Finding a crystal with a wanted density among crystals that contain germanium

Among 15 crystals that contain germanium, one with a density of 2.71 g/cm³, within 0.30 g/cm³, is sought. Candidates are calculated one at a time with PBE in the unnamed code.

Known for all candidates is the mean atomic mass, listed here:

```
candidate,mean atomic mass (u)
GeCl3 (P4/mmm),44.7
Cd2Ge (P4/nmm),99.1
W3MoGe8 (Cmmm),102.4
ScGe (Cmcm),58.8
Ga2GeSe2 (P-3m1),74.0
Si5Ge (Immm),35.5
Ge2Sb2Se (P2_1/m),93.6
SiGeO4 (P6_3mc),27.5
MgGeC2 (P6_222),30.2
NiGe3 (Cu3Au type),69.1
Ca7Ge (Fm-3m),44.1
Ge3P4 (I-43d),48.8
Zn2GeN (P-6m2),54.3
Ge4P (I-43m),64.3
TaW6Ge (P4mm),169.6
```

For crystals that contain germanium, earlier results show that the density is mostly higher when the mean atomic mass is higher, so the next candidate is chosen with that in mind.

The search starts with Ge4P, which gives 4.98 g/cm³.

Too high, so the search moves to a lower mean atomic mass. Ca7Ge, at 44.1 u, gives 2.01 g/cm³.

By a straight line through the last two results, the target lies at a mean atomic mass of roughly 48.9 u. Next is Ge3P4 (48.8 u), with a result of 3.89 g/cm³.

That is too high, so a crystal with a lower mean atomic mass comes next: GeCl3, with 44.7 u. It gives 2.81 g/cm³.

GeCl3 meets the target with 2.81 g/cm³, after four runs.